### Searching over the shear strain between [001] and [010] for a chosen mean nearest-neighbour distance of Sn4TeSe2S (Pmmm)

Using r2SCAN in VASP, I searched for the shear strain between [001] and [010] at which Sn4TeSe2S (Pmmm) has a mean nearest-neighbour distance of 2.961 Å, within 0.002 Å. The available runs are at 0, +2.25, +4.5 and +6.75 %, and computing at any other setting was not possible.

First try: 0 %, which gives 2.971 Å.

With the first run at the end of the range already too high, the search could only move one way. Running +4.5 % gave 2.947 Å.

Based on a straight line through the previous two runs, about +1.9 % should do it. Running at +2.25 %, the nearest option, gives 2.960 Å.

With that, the target is met within tolerance and no further runs are needed.